TiCoGe (P-62m): finding the pressure that gives the wanted density

At which pressure does the density of TiCoGe (P-62m) reach 7.708 g/cm³, within 0.020 g/cm³? I answered this with r2SCAN calculations in VASP 6.6.1. The only settings available for runs are 0, 2.5, 5 and 10 GPa.

Starting at 0 GPa, I get 7.337 g/cm³. The result so far is too low. Since pressure raises the density, I moved to 5 GPa, which gives 7.536 g/cm³. From a linear estimate over the last two runs, the target should be near 9.3 GPa. The nearest setting I can use is 10 GPa: 7.717 g/cm³. This lies within the tolerance, which ends the search after three runs.